The static permittivity of AlP (zinc blende) should come to 10.40, within 0.06. The share of P replaced by As that achieves this is sought with PBE in VASP. Runs are possible only at 0, 25, 75 and 100 %.

At 25 %, the first result is 10.67. Too high so far. With a single point the direction is unknown, so 100 % is tried next, giving 11.57. By a linear estimate, the target lies near 3 %. The next run uses the nearest setting, 0 %, and returns 10.41. Close enough to 10.40. The search stops after three runs.